The aim is to find the biaxial strain in the (001) plane at which SrLi2Nb2O7 (Cmcm) has a density of 4.60 g/cm³ within 0.01 g/cm³, using PET-OMat-S calculations in UPET. Runs are available only at -1.5, -0.75, 0, +0.75 and +1.5 %.

The search starts at 0 %, where the value is 4.51 g/cm³. The current value is too low, and stretching a crystal usually lowers its density. This points to -0.75 % as the next setting. It gives 4.56 g/cm³. From the last two runs, a straight line places the target at roughly -1.35 %, so the nearest available setting, -1.5 %, is run next and gives 4.60 g/cm³. The result matches the target of 4.60 g/cm³ within the tolerance, so the search stops after three runs.